This entry seeks, among 10 lanthanum-doped crystals that contain oxygen, one with a change in volume per atom of 1.31 %, within 0.20 %. The change in volume per atom is calculated for one candidate at a time with r2SCAN in the unnamed code.

Earlier calculations give the distance to the site's neighbours of each candidate, as listed below.

```
candidate	crystal structure	defect	mean distance to neighbours (Å)
Y2O3	P-3m1	La-doped, cell of 45 atoms	2.476
Ba2AlOsO6	Fm-3m	La-doped, cell of 30 atoms	2.721
TaIrO4	Pmn2_1	La-doped, cell of 24 atoms	2.364
CaCu2O3	Pmmn	La-doped, cell of 48 atoms	2.452
BaMoO3	cubic perovskite	La-doped, cell of 40 atoms	2.784
Sr2TiRuO6	P4/mmm	La-doped, cell of 40 atoms	2.724
ScNbO4	P2/c	La-doped, cell of 24 atoms	2.388
BaZrO3	I4/mcm	La-doped, cell of 30 atoms	2.337
SrCu2O3	Pmmn	La-doped, cell of 48 atoms	2.559
ThGeO4	I4_1/amd	La-doped, cell of 36 atoms	2.481
```

Earlier results for lanthanum-doped crystals that contain oxygen show that those with a larger distance to the site's neighbours mostly have a smaller change in volume per atom. This guides the choice among the candidates.

Starting with La-doped ThGeO4 gives 0.59 %.

With the result too low, La-doped CaCu2O3 is chosen for its smaller distance to the site's neighbours of 2.452 Å. It returns 1.59 %.

From a linear estimate the target lies near a distance to the site's neighbours of 2.460 Å. Among the candidates left, La-doped Y2O3 at 2.476 Å is closest. It returns 1.23 %.

That value meets the target of 1.31 %, so this crystal is the one looked for.